At which share of Se replaced by S does the band gap of ZnSe (wurtzite) reach 2.110 eV, within 0.040 eV? Calculations with LDA in CP2K answer this. Calculations are available only at 0, 25, 50, 75 and 100 %.

At 25 %, the first run gives 1.359 eV. Too low, but a single run gives no direction. A second run at 75 % gives 1.750 eV. Continuing in the same direction, a run at 100 % gives 2.123 eV. The result is within the tolerance, and no further run is needed.